Finding the pressure that gives MgZn2O3 (P-3m1) the wanted lattice parameter a

At which pressure does the lattice parameter a of MgZn2O3 (P-3m1) reach 3.030 Å, within 0.003 Å? I ran PBE calculations in VASP 6.6.1 to find out. The runs are limited to the following settings: 0, 3, 6, 9 and 12 GPa.

Starting at 0 GPa gives 3.050 Å.

Pressure usually shortens the lattice parameters. Given that the value is too high, 3 GPa is the sensible next setting, and it gives 3.031 Å.

That meets the target of 3.030 Å within the tolerance. The search is finished.